**Which of the crystals that contain zinc has the wanted minimum direct gap**

The aim is to find, among 9 crystals that contain zinc, one with a minimum direct gap of 3.92 eV (tolerance 0.09 eV). Each candidate is calculated in turn with PBEsol+D3(BJ) in SIESTA 5.4.2.

The volume per atom of each candidate is known from earlier calculations:

\begin{tabular}{lr}
\hline
candidate & volume per atom (Å³) \\
\hline
ZnSiN2 (R3m) & 10.288 \\
ZnCdSe2 (R3m) & 24.869 \\
MgZnO2 (P4/mmm) & 9.373 \\
ZnHgF4 (Cmmm) & 13.868 \\
NaZnHBr2 (Pmmm) & 18.789 \\
MgZnO2 (R-3m) & 9.322 \\
MgZn2O3 (P-3m1) & 9.381 \\
MgZnSe2 (P3m1) & 24.156 \\
Mg5ZnO6 (Cmmm) & 9.307 \\
\hline
\end{tabular}

Previous results for crystals that contain zinc say that a larger volume per atom mostly means a smaller minimum direct gap, at least within this group. The search relies on that. I started with MgZnO2 (R-3m). Result: 3.14 eV. Below target, so the next candidate has a smaller volume per atom: Mg5ZnO6 at 9.307 Å³. It gives 3.93 eV. That is close enough to 3.92 eV to be within the tolerance, so this crystal is the one sought.